# Matching a set minimum direct gap within crystals that contain aluminium

We look among 11 crystals that contain aluminium for one whose minimum direct gap is 2.38 eV, to within 0.09 eV. Each candidate is calculated separately with WC in SIESTA. From earlier calculations, the volume per atom of each candidate is already known:

| candidate | structure | volume per atom (Å³) |
|---|---|---|
| AlGaIn2O6 | P-6m2 | 11.39 |
| AlP | wurtzite | 20.77 |
| AlInO3 | P6_3/mmc | 11.09 |
| ScAlIn2O6 | C2/m | 11.10 |
| GaAlN2 | P-4m2 | 11.03 |
| Al2Ga3Sb3As2 | Cm | 26.64 |
| AlInO3 | R-3 | 10.74 |
| Al3GaSb4 | P-43m | 29.54 |
| AlN | rock salt | 8.37 |
| LaAl2BiO6 | R32 | 10.86 |
| AlCuO2 | P6_3/mmc | 9.97 |

Earlier results on crystals that contain aluminium link the two properties. Where the volume per atom is larger, the minimum direct gap is mostly smaller, and this guides which candidate to try.

AlGaIn2O6 first. Its minimum direct gap is 1.95 eV.

Too low, so we go to a smaller volume per atom: AlN (8.37 Å³), which gives 5.62 eV.

On a straight line through the last two points, the target needs a volume per atom of roughly 11.04 Å³. Nearest among those left: GaAlN2, at 11.03 Å³. It gives 2.86 eV.

Join the last two results with a straight line and the target falls at a volume per atom near 11.49 Å³. We take ScAlIn2O6, with 11.10 Å³, and get 1.49 eV.

Below target. Next is AlInO3 (P6_3/mmc), with a smaller volume per atom of 11.09 Å³. Result: 2.45 eV.

This is the crystal that was sought, with a value matching 2.38 eV.